## Which biaxial strain in the (110) plane gives MoSiGe (I4mm) the right mean nearest-neighbour distance

We want to find the biaxial strain in the (110) plane at which MoSiGe (I4mm) has a mean nearest-neighbour distance of 2.5669 Å, give or take 0.0030 Å. To get there, we run PBEsol in GPAW 26.7.0. We can only run it at -2.4, -1.2, 0, +1.2 and +2.4 %, so those are the settings to pick from.

At 0 %, the result is 2.6184 Å.

We know that stretching a crystal usually moves its atoms apart. With the current value too high, the sensible next step is -2.4 %, and that gives 2.5677 Å. That lands inside the tolerance around the target of 2.5669 Å, so we stop.